At which strain along [100] under uniaxial stress does the transverse strain of SrZn2N2 (P2/m) reach 0.45 %? We allow a tolerance of 0.05 % and find the answer with optB88-vdW calculations in VASP. We cannot choose any setting we like here. The only ones we can run are -1.6, -0.8, +0.8 and +1.6 %.

Our first calculation is at −0.8 %, and the result is 0.24 %. The value so far is too low. We know that a crystal that is stretched in one direction usually shrinks across it, so the next setting should lie on the side this points to. We try −1.6 %, which gives 0.48 %.

That result lies within the tolerance, and we can stop here. The search took two runs. Interpolation between the calculated points puts the exact value of 0.45 % at about −1.500 %.